Target: a density of 2.9 g/cm³ for Ba (bcc), within 0.1 g/cm³. Variable: share of Ba replaced by Sr. Method: PBEsol in the unnamed code. The calculations can be done at 0, 25, 50, 75 and 100 % and at no other setting.

The first run is at 25 %. It gives 3.7 g/cm³.

Too high. A single run cannot tell which way to go. The next run is at 0 %: 3.9 g/cm³.

The last step went the wrong way. The next run is at 50 %, on the other side. It gives 3.4 g/cm³.

By a linear estimate the target lies near 100 %. The nearest setting available is 100 %. Result: 2.9 g/cm³.

That meets the tolerance, and the search stops after four runs.